Goal: find the shear strain between [001] and [110] at which the minimum direct gap of ZnTe (zinc blende) equals 1.192 eV to within 0.008 eV. Method: WC calculations in SIESTA. The available settings are 0, +1.5, +3 and +4.5 %. Values between them cannot be run.

Run 1 is at 0 % and gives 1.242 eV.

The result of the first run, made at the edge of the range of settings, was above the target. This leaves settings on one side only. Of these, +1.5 % is run next, with the result 1.189 eV.

This result is within the tolerance, and the search ends after two runs.